Ta2O5 (Cmmm): density against biaxial strain in the (100) plane

At which biaxial strain in the (100) plane does the density of Ta2O5 (Cmmm) come to 7.616 g/cm³? The answer is found by calculations with r2SCAN in VASP 6.6.1. A deviation of up to 0.007 g/cm³ is accepted. The available settings are limited to -0.5, 0, +0.5 and +1 %.

A first calculation is made at +1 %. It returns 7.467 g/cm³. The current value is too low. It is known that stretching a crystal usually lowers its density. The search therefore moves to +0.5 %, which gives 7.515 g/cm³.

The last two results define a straight line. This line meets the target at about -0.55 %. The next run uses the nearest setting, -0.5 %, and gives 7.614 g/cm³. This meets the tolerance. The workflow ends the search.